For ZrCu (CsCl type), I searched for the biaxial strain in the (111) plane that sets its density to 7.84 g/cm³, within 0.02 g/cm³, using EAM in LAMMPS 22 Jul 2025. The settings available to me were limited to -1.5, 0, +1.5 and +3 %.

I began with 0 %, which gives 7.68 g/cm³. So far the value was too low. It is well established that stretching a crystal usually lowers its density, so the next setting to try was -1.5 %, and it gave 7.84 g/cm³. That result lies within the tolerance, so two runs were all it took.